## Finding the biaxial strain in the (010) plane at which NbMoO4 (C2/m) reaches a given mean nearest-neighbour distance

At which biaxial strain in the (010) plane would the mean nearest-neighbour distance of NbMoO4 (C2/m) come to 1.9821 Å, within 0.0020 Å? This was determined by PBEsol calculations in Quantum ESPRESSO 7.5. The set of settings at which runs could be made was restricted to -2.4, -1.2, 0, +1.2 and +2.4 %.

Starting at 0 %, the calculated value was 1.9729 Å. At this point the result was too low. It is known that stretching a crystal usually moves its atoms apart. The search therefore moved to +2.4 %, which gave 1.9894 Å. A straight line through the last two runs reached the target at about +1.3 %. The nearest setting available was +1.2 %, which gave 1.9824 Å. This value was accepted as within the tolerance, which ended the search.